The aim is to find which of 13 films that contain silicon has a work function of 5.56 eV, within 0.04 eV. The work function is calculated with PBEsol in the unnamed plane-wave code, one candidate at a time. Previous calculations supply the mean nearest-neighbour distance of all candidates, as shown in the table below.

```
candidate           crystal structure    film  mean nearest-neighbour distance (Å)
CoSi2(111)                   fluorite  12.3 Å                                 2.28
Si3C(11-20)                       R3m  13.2 Å                                 2.00
BaPdSiGe2(100)                   I4mm   4.5 Å                                 2.63
TiIrSi2(100)                   Pmn2_1   3.9 Å                                 2.44
NiRuSi4(101)                   P4/mmm   9.5 Å                                 2.33
Ni2SiGe(010)                   Pmc2_1  11.2 Å                                 2.28
Pd5PtSi3(010)                    Amm2  22.2 Å                                 2.42
NiPtSi2(010)                   Pmc2_1  17.4 Å                                 2.31
Ti2Si3Ge(100)                      C2   6.3 Å                                 2.54
Si3Ge3Sn2C2(11-20)                R3m   3.7 Å                                 2.10
TiTaSi4(110)                     F222   4.1 Å                                 2.50
SiC4(10-11)                      R-3m   7.1 Å                                 1.54
Y2Al3SiSn(010)                     Cm  10.3 Å                                 2.72
```

The search is guided by a trend seen in earlier results for films that contain silicon, where a larger mean nearest-neighbour distance mostly comes with a smaller work function.

The first candidate is TiIrSi2(100), and its work function comes out as 4.75 eV. Since the last result is too low, Si3C(11-20) is chosen next for its smaller mean nearest-neighbour distance of 2.00 Å. The calculation gives 4.67 eV. The calculation for Si3C(11-20) did not follow the rule of thumb, as its result lies further from the target. The mean nearest-neighbour distance is thus only a rough guide, and the search proceeds. To raise the value toward the target, we move to a smaller mean nearest-neighbour distance with SiC4(10-11), whose mean nearest-neighbour distance is 1.54 Å. Its result is 5.54 eV. This is the crystal the search was looking for, so no further candidates need to be checked.